This search looks for the biaxial strain in the (0001) plane at which the maximum atomic spin moment of ScCo4Si (P-6m2) hits 1.239 μB to within 0.020 μB, using PBEsol as implemented in VASP. Keep in mind that the geometries were taken from a PBE relaxation done beforehand. The setup allows runs at -2.4, -1.2, 0, +1.2 and +2.4 % and at nothing in between.

Our first setting is 0 %. It gives 1.355 μB. Above target. To learn which way the value moves, we run at +2.4 % as well and obtain 1.493 μB.

The linear estimate from the two latest results is about −2.0 %. At −2.4 %, the nearest available setting, the result is 1.138 μB. Drawing a straight line through the last two points puts the target near −1.0 %. So we go to −1.2 %, which gives 1.243 μB. This is close enough. The answer is −1.2 %, with 1.243 μB.